**Which of the films that contain selenium has the wanted minimum direct gap**

Using PBE in Quantum ESPRESSO 7.5, we calculate the minimum direct gap of 14 films that contain selenium one at a time until one lies within 0.060 eV of 2.497 eV. For each candidate the mean nearest-neighbour distance is already known from previous calculations, as shown below.

```
candidate         crystal structure    film  mean nearest-neighbour distance (Å)
Cd2SeS(11-20)                  P3m1   4.3 Å                               2.5159
Zn5Se3S2(100)                 I-4m2   8.0 Å                               2.3592
SnPb2Se2S(11-20)               P3m1   8.6 Å                               2.7730
MgZn4Se4S(11-20)                R3m   6.1 Å                               2.4052
ZnHg4Se5(11-20)                 R3m   8.7 Å                               2.5749
Zn3TeSeS(010)                    Cm   4.1 Å                               2.3569
Pb5SeS4(100)                   C2/m   6.2 Å                               2.7436
Cd4Te3Se(11-20)                 R3m   4.6 Å                               2.7241
Cd3TeSeS(100)                  Imm2   4.4 Å                               2.5792
LaSbSe2O(100)                P4/nmm   4.1 Å                               2.4683
CaSe(110)                 rock salt  10.5 Å                               2.9054
KIn2AgSe2(11-20)              P-3m1   8.1 Å                               2.7872
Zn2Cd3Se3S2(010)                 Cm   8.3 Å                               2.4279
ZnHg2Se2S(010)                   Cm   6.3 Å                               2.4526
```

The search is guided by earlier results for films that contain selenium: where the mean nearest-neighbour distance is larger, the minimum direct gap is mostly smaller.

1. First we calculate Cd4Te3Se(11-20): the minimum direct gap is 1.891 eV.
2. The value is too low. Cd2SeS(11-20), with a smaller mean nearest-neighbour distance of 2.5159 Å, comes next and gives 2.208 eV.
3. We need a higher value and therefore a smaller mean nearest-neighbour distance. The next candidate, ZnHg2Se2S(010) (2.4526 Å), yields 1.046 eV.
4. Against expectation, ZnHg2Se2S(010) moved the result away from the target. The mean nearest-neighbour distance alone does not decide, and the search continues. Since the value is below the target, the next choice is Zn3TeSeS(010), whose mean nearest-neighbour distance is smaller at 2.3569 Å. The result is 2.532 eV.

This is the crystal the search was looking for.